The aim was to find which of 12 crystals that contain tellurium has an effective electron mass of 0.159 mₑ to within 0.010 mₑ. Candidates were calculated one after another with VASP at the PBEsol level. Below, the band gap known from earlier calculations is tabulated for each of the candidates.

| candidate | structure | band gap (eV) |
|---|---|---|
| SrPb3Te4 | Pm-3m | 0.80 |
| MgZnCd2Te3S | P1 | 1.07 |
| Mg2CdTe2Se | P3m1 | 1.09 |
| Li2Ga2TeS3 | C2 | 2.49 |
| MgBe3Te4 | P-43m | 1.98 |
| ZnCd4Te3Se2 | Imm2 | 0.49 |
| MgGa2Te2Se2 | C2 | 1.44 |
| Zn5Te3Se2 | Cm | 1.02 |
| AlGaTeSeS | Cc | 1.82 |
| Y2TeSe2 | I-4m2 | 0.43 |
| K3NaTe2O6 | P-3 | 3.46 |
| Mg4TeSeS2 | P-4m2 | 1.53 |

For crystals that contain tellurium, earlier results indicate that the effective electron mass is mostly larger when the band gap is larger. This relation was applied in selecting the candidates.

1. The first candidate was Zn5Te3Se2, for which an effective electron mass of 0.084 mₑ was obtained.
2. The value being below the target, the next candidate was Mg2CdTe2Se, which has a larger band gap (1.09 eV). It gave 0.129 mₑ.
3. Since the value fell short of the target, MgGa2Te2Se2, with a larger band gap of 1.44 eV, was calculated next, yielding 0.165 mₑ.

This crystal matches the target of 0.159 mₑ within the tolerance and was accordingly taken as the result of the search.